Here is the question. At which strain along [1-100] under uniaxial stress does the volume per atom of Ag2F (CdI2 type) reach 14.378 Å³, within 0.007 Å³? We answer it with PBEsol calculations in VASP 6.6.1. There are runs at -1, 0, +1 and +2 %. Those are the only settings we can use.

At 0 %, the first run gives 14.325 Å³.

Right now we are too low. From physics, stretching a crystal usually gives it more volume. So the next run should use +1 %. That run gives 14.374 Å³.

That result falls inside the tolerance. The search ends here, with two runs in total.